**Searching crystals of space group Amm2 that contain oxygen for a given Young's modulus**

The target is a Young's modulus of 214 GPa, with a tolerance of 4 GPa, among 9 crystals of space group Amm2 that contain oxygen. Each candidate is calculated separately with PBEsol in the unnamed plane-wave code. The formation energy of each candidate is already known from earlier calculations:

```
candidate    formation energy (eV/atom)
Ba2ZrTiO6                        −3.298
Y3BiSe2O4                        −2.607
BaSrZn2S2O2                      −1.853
ScTaPb2O6                        −2.409
YBi3Se2O4                        −1.550
MgZn2CdO4                        −1.605
MgHfTiO5                         −3.183
NbInPb2O6                        −1.826
NbGaPb2O6                        −1.915
```

For crystals of space group Amm2 that contain oxygen, earlier results link a higher formation energy to a lower Young's modulus in most cases. This is used to pick the next candidate.

I started with NbInPb2O6 and got a Young's modulus of 86 GPa. Too low. The next candidate is Ba2ZrTiO6, whose formation energy is lower at −3.298 eV/atom, and it gives 216 GPa. That matches the target within the tolerance, so the search stops with this crystal.